Our aim was to locate the biaxial strain in the (0001) plane at which LaFeO3 (R-3c) has a maximum atomic spin moment of 3.57 μB, allowing a deviation of 0.01 μB, and we did this through a series of PBE calculations in Quantum ESPRESSO. Only the settings -4.5, -3, -1.5 and 0 % were available for runs, and no values between them have been computed.

We began at 0 % and obtained 3.60 μB.
After the first run, made at an extreme of the range, came out too high, the direction of the search was fixed, and the following run at -3 % produced 3.54 μB.
A linear estimate from the latest two points places the target at roughly -1.5 %, and the run at the nearest setting, -1.5 %, returned 3.57 μB.
The result matches the target of 3.57 μB within the tolerance, and with three runs made the search was finished.